The maximum zone-centre phonon frequency without LO shift of 10 crystals that contain tantalum is computed candidate by candidate at the PBE+D3(BJ) level in the unnamed plane-wave code until a value of 267 cm⁻¹ within 4 cm⁻¹ is obtained.

The following table lists the candidates together with their mean nearest-neighbour distance, taken from earlier calculations.

```
candidate    structure  mean nearest-neighbour distance (Å)
Ta2Mo2TeSe7       P3m1                                 2.58
TaPtS4            P2/m                                 2.43
Ta2NiS5           Cmcm                                 2.34
TaAsBr8           P2/m                                 2.52
TaPBr8            P2/m                                 2.49
TaSnSe4          P-3m1                                 2.66
HfTaSe4           C2/m                                 2.61
TaWAs2Cl2        P-6m2                                 2.62
HfTaSe4           P2/m                                 2.61
TaSnS4            P2/m                                 2.49
```

Earlier results for crystals that contain tantalum show that a larger mean nearest-neighbour distance mostly goes with a lower maximum zone-centre phonon frequency without LO shift, and this trend is used to guide the choice of candidates.

1. Calculation of the first candidate, TaWAs2Cl2, gives 300 cm⁻¹.
2. Since this result is too high, a crystal with a larger mean nearest-neighbour distance is selected next: TaSnSe4, with 2.66 Å, which gives 269 cm⁻¹.

This result is within the tolerance, so this crystal was identified as the one sought.